The question addressed here is at which strain along [0001] under uniaxial stress the density of CaMg2Bi2 (P-3m1) reaches 5.73 g/cm³, within 0.01 g/cm³, and calculations with VASP at the r2SCAN+D3(BJ) level are used to answer it. Calculations are available only at -1.5, 0, +1.5 and +3 %, so the answer has to be drawn from these settings.

Starting at +1.5 %, one obtains 5.63 g/cm³. The result so far was too low, and since stretching a crystal usually lowers its density, the next run used 0 %, which gave 5.68 g/cm³. A straight line through the last two runs reaches the target at about -1.5 %, and the nearest available setting, -1.5 %, gives 5.73 g/cm³. As this result falls within the tolerance around the target of 5.73 g/cm³, the search stopped at this point.